Our aim is a volume per atom of 25.345 Å³ for RbKH2 (P4/mmm), within 0.030 Å³, by choosing the strain along [001] under uniaxial stress. We find the right setting through AM05 calculations done with SIESTA. The settings open to us are limited to -1.2, 0, +1.2 and +2.4 %, so only these can be considered.

A first run at 0 % gives a value of 25.531 Å³. We know that stretching a crystal usually gives it more volume. With the current value too high, this points to -1.2 % as the next setting, and the run there gives 25.326 Å³. This value is close enough to the target, so the search is finished.